This search concerns MgAg (CsCl type): which pressure gives a mean nearest-neighbour distance of 2.80 Å, within 0.01 Å? Each run is a PBE+D4 calculation in VASP 6.6.1. Only the settings 0, 5, 10 and 15 GPa are available, so the search is limited to these values.

The search opens with a run at 0 GPa, which gives 2.85 Å.

So far the result is too high. We know that pressure usually brings the atoms closer together, so the next run uses 10 GPa. It gives 2.75 Å.

A linear estimate based on the last two runs gives 5.0 GPa. Next is 5 GPa, the closest available setting, with a result of 2.80 Å.

This meets the target of 2.80 Å within the tolerance. The search is complete.